**Biaxial strain in the (001) plane as a control of the minimum direct gap in Si2Ge (C2/c)**

This section locates, by PBE calculations in VASP 6.6.1, the biaxial strain in the (001) plane for which the minimum direct gap of Si2Ge (C2/c) equals 0.88 eV within 0.02 eV. Calculations are available only at -3.6, -2.4, -1.2 and 0 %.

We begin at -1.2 %, which gives 0.64 eV. The result lies below the target. To establish the direction, a second run at 0 % is needed, and it gives 0.46 eV. From the last two runs, a linear estimate puts the target at about -2.8 %. The closest available setting is -2.4 %, which gives 0.80 eV. The direction was correct but the step too small. The run at -3.6 %, beyond the last one, yields 0.89 eV. The result meets the target of 0.88 eV within the tolerance, ending the search after four runs. By interpolating between the runs, we estimate that exactly 0.88 eV corresponds to about -3.47 %.

All runs are collected in the table below, in the order of execution.

| strain (%) | minimum direct gap (eV) |
|---|---|
| -1.2 | 0.64 |
| 0 | 0.46 |
| -2.4 | 0.80 |
| -3.6 | 0.89 |